Using PBE in CP2K, I calculate the density of states near the Fermi level of 10 crystals of space group R3 that contain silicon one by one until one comes to 0.442 states/eV per atom, within 0.006 states/eV per atom. From earlier calculations I already know the volume per atom of every candidate:

```
candidate  volume per atom (Å³)
NiPd3Si4                 13.928
NiIr3Si4                 13.117
SiGe4Sn3                 25.645
CoNi3Si4                 11.319
Ni4Si3Ge                 11.996
Ni3PtSi4                 12.475
Si7C                     15.943
Co3PtSi4                 11.827
Pd4Si3Ge                 15.090
Co3PdSi4                 11.732
```

Among crystals of space group R3 that contain silicon, earlier results show that a larger volume per atom mostly comes with a lower density of states near the Fermi level. So I use the volume per atom to decide which candidate to try.

I begin the search with Ni3PtSi4 and obtain 0.405 states/eV per atom. Since the value is too low, I move to Co3PdSi4, whose volume per atom is smaller at 11.732 Å³. The result is 0.446 states/eV per atom. With this result I have found the crystal I was looking for.